The question here is what biaxial strain in the (001) plane brings the band gap of SiGeN2O (Cm) to 6.152 eV, within 0.010 eV. Runs with GLLB-SC in GPAW 26.7.0 are used to find it. The geometries were not relaxed with the method used for the values here, but with PBEsol. The settings covered by the runs are -1.5, -1, -0.5 and 0 %. No other settings can be checked with this data.

Starting at −0.5 %, the calculation gives 5.953 eV. This is too low. With one run it is not yet clear which way to go, so a second run is made at −1 %. It gives 6.050 eV.

Drawing a straight line through the last two results puts the target near −1.53 %. The closest setting that can be used is −1.5 %, and it gives 6.148 eV. That lies close enough to the target of 6.152 eV, so no further runs are needed.